The aim is to find the pressure at which Zn2SeS (R3m) has a density of 5.03 g/cm³, within 0.01 g/cm³. Method: PBEsol in GPAW. The available settings are 0, 1, 2 and 3 GPa, and no others can be run.

Starting at 1 GPa gives 4.91 g/cm³. 3 GPa comes next, because pressure raises the density and the value so far is too low. It gives 5.03 g/cm³. The result lies within the tolerance, so no further run is needed.